The question is at which biaxial strain in the (0001) plane the mean nearest-neighbour distance of CoRu6Mo3 (P3m1) reaches 2.6403 Å, within 0.0005 Å. Calculations with PET-OMat-S in UPET 0.3.1 answer it. The available runs are limited to -2.25, -1.5, -0.75 and 0 %.

The first setting is 0 %. It gives 2.6445 Å. The result so far is too high. Since stretching a crystal usually moves its atoms apart, the next setting is -1.5 %. It gives 2.6400 Å. The result is close enough to the target. The search took two runs. By interpolation between the runs, 2.6403 Å itself would lie at about -1.400 %.